### Searching crystals that contain indium for a target Young's modulus

The target is a Young's modulus of 56.7 GPa, within 8.0 GPa. There are 11 crystals that contain indium to choose from. Candidates are calculated one by one, using PET-OMAD-S in UPET.

We start from known values. Earlier calculations give the volume per atom of all candidates, listed here.

```
candidate,structure,volume per atom (Å³)
GaIn2SbAs2,I-4m2,28.3
YSc2InN4,Cmme,12.3
InP,zinc blende,25.4
GaInB6P4N4,Cm,11.6
Al2InAsN2,Imm2,15.2
HfInAu2,Heusler,18.7
ZrHf2In3C6,P2/m,13.0
AlGaIn3Sb5,Pm,32.2
GaIn5Bi6,P-4m2,28.4
In4Au,Ccce,24.1
YIn4N5,Immm,12.9
```

The choice is guided by earlier results. In crystals that contain indium, the volume per atom and the Young's modulus mostly move in opposite directions. A larger volume per atom points to a lower Young's modulus.

1. First comes YSc2InN4. Its result is 292.8 GPa.
2. The result is above the target. A crystal with a larger volume per atom is needed. GaIn5Bi6 has a volume per atom of 28.4 Å³, and it gives 35.8 GPa.
3. A straight line through the last two results puts the target at a volume per atom of about 27.1 Å³. Among the crystals left, GaIn2SbAs2 comes nearest, at 28.3 Å³. It gives 59.1 GPa.

This crystal meets the target of 56.7 GPa. The search is complete.